The aim is to find the pressure that brings the volume per atom of BAs (zinc blende) to 13.31 Å³ within 0.04 Å³. We calculate this with PBE in ABINIT 10.8.3. We compute this quantity only at 0, 2.5, 5, 7.5 and 10 GPa.

Starting at 7.5 GPa, we obtain a value of 13.22 Å³. Because pressure lowers the volume per atom and the present value is too low, we choose 5 GPa as the next setting. It gives 13.43 Å³. No setting meets the tolerance. The target of 13.31 Å³ lies between the results for the neighbouring settings 5 GPa and 7.5 GPa, but neither falls close enough. The closest is 7.5 GPa, with 13.22 Å³, and a straight line between the two results reaches the target at about 6.4 GPa.